Target for Ba2HfTiO6 (P4/mmm): minimum direct gap of 2.431 eV, tolerance 0.006 eV. The setting varied is biaxial strain in the (001) plane. Calculations use PBE+U in VASP. The crystal structures used here had been relaxed with PBEsol. The grid of settings is fixed at 0, +1.2, +2.4 and +3.6 %, so every run has to use one of these.

Starting at 0 %: 2.546 eV. Run one sat at the edge of the available settings and came out too high. With one side left to search, +1.2 % is next. Result: 2.524 eV. The last step helped but fell short. Going on to +2.4 % gives 2.479 eV. Drawing a line through the last two results gives about +3.7 %. At +3.6 % the result is 2.435 eV. Close enough to the target of 2.431 eV. Search finished.